Calculations with PBEsol in the unnamed plane-wave code were run on one candidate at a time to find which of 11 crystals of the CsCl type that contain platinum had a density of 12.8 g/cm³, within 0.2 g/cm³. The candidates and their known mean atomic mass were as follows.

| candidate | mean atomic mass (u) |
|---|---|
| CoPt | 127.0 |
| ZnPt | 130.2 |
| VPt | 123.0 |
| HfPt | 186.8 |
| MnPt | 125.0 |
| ZrPt | 143.2 |
| AuPt | 196.0 |
| PtRu | 148.1 |
| ScPt | 120.0 |
| PtSi | 111.6 |
| AlPt | 111.0 |

Candidates were picked using a trend seen in earlier results for crystals of the CsCl type that contain platinum, where those with a higher mean atomic mass mostly showed a higher density.

1. The first candidate was MnPt, with a density of 14.3 g/cm³.
2. The value was too high. The search moved to a lower mean atomic mass with PtSi (111.6 u), which gave 13.1 g/cm³.
3. Being too high, the value called for a crystal with a lower mean atomic mass. AlPt, at 111.0 u, was chosen and gave 12.9 g/cm³.

This crystal was accepted as the one sought, which ended the search.